## A search among crystals of space group C2/c for a given formation energy

The goal is a formation energy of -0.622 eV/atom, within 0.100 eV/atom, among 9 crystals of space group C2/c. The candidates are calculated one by one with MACE-MPA-0 in MACE 0.3.16.

The table below collects the mean nearest-neighbour distance for every candidate, taken from earlier calculations.

```
candidate  mean nearest-neighbour distance (Å)
Y2C2N4O                                 1.6056
Zn3Sb2O8                                1.9170
Ta3WC4                                  2.1945
NaTaGeO5                                1.8922
ZrSi2O6                                 1.6774
Ta2O5                                   1.9087
Ta3NbC4                                 2.2313
Sr2ZnPd2                                2.8539
YTaO4                                   1.9803
```

Among crystals of space group C2/c, a larger mean nearest-neighbour distance has mostly gone together with a higher formation energy in earlier results. We use this to choose the next candidate. The search begins with Zn3Sb2O8, at -1.422 eV/atom. Below target. A candidate with a larger mean nearest-neighbour distance is taken: Ta3NbC4, mean nearest-neighbour distance = 2.2313 Å, giving -0.618 eV/atom. With this result the search is complete, as this crystal is the one we set out to find.